### Finding the biaxial strain in the (001) plane that gives NaCl (rock salt) the right in-plane stress

To settle which biaxial strain in the (001) plane yields an in-plane stress of -1.1 GPa for NaCl (rock salt), within 0.1 GPa, a series of PBEsol calculations was run in ABINIT. Because runs can only be performed at -1.5, -0.75, +0.75 and +1.5 %, the question comes down to choosing among these settings.

To begin with, a run at +1.5 % gives 0.8 GPa.

It is known that more stretching needs more tensile stress. Since the value found so far is too high, the search shifts accordingly to +0.75 %, where the result is 0.4 GPa.

A linear estimate from the last two runs points to roughly -2.06 %, so the next run uses the nearest available setting, -1.5 %, and yields -1.0 GPa.

The result sits close enough to the target to count as a hit, and the search finishes after three runs.

Here is the full set of runs, in the order in which they were performed.

```json
[
  {"strain (%)": 1.5, "in-plane stress (GPa)": 0.8},
  {"strain (%)": 0.75, "in-plane stress (GPa)": 0.4},
  {"strain (%)": -1.5, "in-plane stress (GPa)": -1.0}
]
```